We sought which of 12 crystals that contain silicon has an effective electron mass of 0.42 mₑ, within 0.01 mₑ, calculating the effective electron mass one candidate at a time with TASK in VASP. All calculations were carried out on structures that had been relaxed beforehand using HSE06.

The following table collects the band gaps of the candidates, which are known from earlier calculations.

```
candidate           band gap (eV)
Hf3Si3N8 (C2)                 2.8
SiC (P6_3mc)                  3.0
ZnGa2SiAs4 (I-42m)            1.7
SnSiO4 (F-43m)                5.2
Si2N2O (Cmc2_1)               7.4
Si3Ge3N8 (C2)                 4.4
TiSiO4 (F-43m)                5.2
ZnAlGaSiAs4 (I-4)             2.2
Si5SnN8 (Pm)                  4.4
Si3Sn3N8 (C2)                 2.5
Si3N4 (P6_3/m)                6.0
Mg2SiGeO6 (C2/m)              5.8
```

Earlier results for crystals that contain silicon show that those with a larger band gap mostly have a larger effective electron mass. This guides the choice among the candidates.

The search starts with Si3Sn3N8, which yields an effective electron mass of 0.31 mₑ.

Since the result falls short of the target, we moved to a larger band gap and calculated SiC (3.0 eV), obtaining 0.33 mₑ.

The value lies below the target, and the next candidate, Si3Ge3N8, has a larger band gap of 4.4 eV. It yields 0.42 mₑ.

The search therefore ends with this crystal, which is the one that was sought.